### Determination of the pressure at which Ti2TaVSi4 (Pmm2) attains a given mean nearest-neighbour distance

For Ti2TaVSi4 (Pmm2), the mean nearest-neighbour distance depends on the pressure. The aim is to find the setting that gives 2.517 Å within a tolerance of 0.002 Å, and PBEsol calculations in GPAW are used for this. The settings at which a calculation may be performed are restricted to 0, 4, 8, 12 and 16 GPa.

The first run, at 0 GPa, gives 2.551 Å. It is known that pressure usually brings the atoms closer together. With the current value too high, the setting is therefore moved to 4 GPa, and 2.536 Å is obtained. From a linear estimate based on the last two results, the target should be reached near 9.1 GPa. The run is therefore made at 8 GPa, the closest setting available, and 2.524 Å is obtained. If the last two points are joined by a straight line, the target is met at roughly 10.3 GPa. At 12 GPa, the nearest setting that can be used, the result is 2.513 Å. No setting meets the tolerance. The neighbouring settings 8 GPa and 12 GPa give results on either side of 2.517 Å, and the nearer of them, from 12 GPa, is 2.513 Å. Linear interpolation between the two places the target at about 10.5 GPa.